## Thickness of a film with (10-10) faces at which BP (wurtzite) attains the wanted minimum direct gap

The thickness of a film with (10-10) faces at which the minimum direct gap of BP (wurtzite) reaches 1.493 eV within 0.020 eV is sought. It is determined by PBE+D3(BJ) calculations with GPAW. Prior to these calculations, the structures had been relaxed with PBEsol. The settings available for runs are limited to 8.3, 11, 13.8 and 16.5 Å.

At 16.5 Å, a value of 1.365 eV is obtained. A result below the target was obtained at the very first setting, which lay at one end of the range. Only one direction was therefore left open, and 13.8 Å was run next, giving 1.436 eV.

The direction was right, but the change was too small. At 11 Å, further on, 1.498 eV is obtained. This result lies within the tolerance of the target value, so no further runs were made.